**Target mean nearest-neighbour distance for ZnGeO3 (R3c): search over biaxial strain in the (0001) plane**

The aim is to find the biaxial strain in the (0001) plane at which ZnGeO3 (R3c) has a mean nearest-neighbour distance of 1.940 Å, to within 0.002 Å. Calculations use PBE+D3 in CP2K 2026.2. Only the settings -2, -1, 0, +1 and +2 % can be computed, and the search is restricted to them.

The search begins at 0 %, which gives 1.920 Å. The current result is too low, and stretching a crystal usually moves its atoms apart. The search accordingly continues with +1 % and obtains 1.931 Å. Drawing a straight line through the last two points gives about +1.8 %. The nearest setting we can use, +2 %, yields 1.941 Å. The result is close enough to 1.940 Å, and no further runs are needed.